# Screening crystals that contain tantalum by Young's modulus

Here is the search for a Young's modulus of 494.0 GPa, within 10.0 GPa, among 14 crystals that contain tantalum. Each candidate was calculated in turn with r2SCAN in the unnamed plane-wave code.

I have listed the volume per atom for every candidate below, as known from earlier calculations.

| candidate | volume per atom (Å³) |
|---|---|
| Ta3Nb (P4/mmm) | 18.06 |
| TaNbSb2 (Imm2) | 21.20 |
| Ta2NbP3 (P-3m1) | 16.13 |
| Ta3Al2W3 (R32) | 16.30 |
| HfTa3C4 (P4/mmm) | 11.40 |
| TiTaSi2Ge2 (F222) | 15.05 |
| BaTaS3 (P6_3/mmc) | 23.67 |
| BaTaO3 (cubic perovskite) | 13.70 |
| ZrTaC2 (P4/mmm) | 11.97 |
| Ta3Nb (Fm-3m) | 18.05 |
| TaW3C4 (Pm-3m) | 10.56 |
| Ta3Ru2W (P4/mmm) | 16.09 |
| KNaTa2O6 (P4/mmm) | 12.49 |
| TaAlPt2 (P4/mmm) | 15.22 |

Among crystals that contain tantalum, a larger volume per atom has mostly gone with a lower Young's modulus in earlier results. That steered which candidate I picked next. First up was BaTaS3, with a result of 34.3 GPa. That is too low, so the next candidate needed a smaller volume per atom: ZrTaC2, with 11.97 Å³. It gave 496.9 GPa. That puts it within the tolerance, so I stopped the search with this crystal.